The question is which pressure gives HgBr2 (Cmc2_1) a minimum optical phonon frequency of 18.12 cm⁻¹, to within 0.70 cm⁻¹. I answered it with rev-vdW-DF2 calculations in Quantum ESPRESSO. Runs are only available at 0, 1.5, 3 and 4.5 GPa.

Starting at 0 GPa: 14.82 cm⁻¹. 1.5 GPa comes next, because the first run sat at the limit of the settings and fell short, leaving only one side. It gives 18.53 cm⁻¹.

That is close enough, so the search stops after two runs. Interpolated, the exact value 18.12 cm⁻¹ falls at about 1.33 GPa.